## Finding the biaxial strain in the (11-20) plane at which KNbO3 (R3m) reaches a target in-plane stress

Exercise: at which biaxial strain in the (11-20) plane does the in-plane stress of KNbO3 (R3m) reach −3.8 GPa, within 0.6 GPa? Calculations with r2SCAN in the unnamed plane-wave code answer this. Runs are possible only at -2, -1, +1 and +2 %.

The first run, at −2 %, gives −5.5 GPa. The value is too low. We know that more stretching needs more tensile stress, so +1 % is the setting to try, and it yields 2.3 GPa.

A straight line through the last two runs reaches the target at about −1.3 %. The nearest available setting is −1 %, which gives −2.6 GPa. Between −2 % and −1 % the result passes −3.8 GPa, but no available setting lies within the tolerance. Best: −1 %, giving −2.6 GPa. A straight line through the two results gives about −1.4 % for −3.8 GPa.